### On the strain along [001] under uniaxial stress required for a prescribed volume per atom of LiFeP (P4/nmm)

At which strain along [001] under uniaxial stress does the volume per atom of LiFeP (P4/nmm) attain 12.823 Å³, within a tolerance of 0.020 Å³? This question is addressed by LDA calculations in VASP 6.6.1. The set of settings at which runs were possible comprises -3, -1.5, 0, +1.5 and +3 % and no others.

We begin at 0 %, which gives 12.568 Å³.

The value obtained so far is too low. Since stretching a crystal usually gives it more volume, the next run used +3 %, which gave 12.826 Å³. This falls within the tolerance, and the search is accordingly concluded.